We seek, among 16 crystals of space group P3m1, a crystal whose maximum zone-centre phonon frequency without LO shift is 514 cm⁻¹, to within 20 cm⁻¹. Candidates are calculated one after another with SevenNet-0 in SevenNet.

Earlier calculations give the mean nearest-neighbour distance of every candidate. These values are collected in the following table.

| candidate | mean nearest-neighbour distance (Å) |
|---|---|
| ZrSi3Ge4 | 2.438 |
| AlGa3In2N6 | 1.989 |
| CuAgCl2 | 2.390 |
| LaLuO3 | 2.283 |
| Zr2Cu3Ag | 2.747 |
| BaSiCO | 1.977 |
| Li6GaIn5 | 2.904 |
| ZnCdO2 | 2.052 |
| Zr3Ni2RuSi3 | 2.503 |
| Hf2SiPbO8 | 1.821 |
| CuAg2Sn | 2.780 |
| Mg2Zn2SeS3 | 2.412 |
| NaCoCuS2 | 2.392 |
| Al2CuIr | 2.493 |
| SiGeSn2 | 2.544 |
| ZrWN2 | 2.222 |

Among crystals of space group P3m1, a larger mean nearest-neighbour distance has in earlier results mostly gone together with a lower maximum zone-centre phonon frequency without LO shift. The search draws on this tendency.

For SiGeSn2, the first candidate, the calculation yields 307 cm⁻¹. The result falls short of the target. We therefore turn to ZrWN2, whose mean nearest-neighbour distance of 2.222 Å is smaller. Its value is 714 cm⁻¹. The straight line through the previous two results points to a mean nearest-neighbour distance of about 2.380 Å. The nearest candidate left is CuAgCl2, whose mean nearest-neighbour distance is 2.390 Å. The result is 253 cm⁻¹. By a linear estimate from the last two results, the target corresponds to a mean nearest-neighbour distance near 2.295 Å. The closest remaining candidate is LaLuO3 (2.283 Å), which yields 515 cm⁻¹. With this result the target is met within the tolerance. This crystal is the answer, and the search took four runs.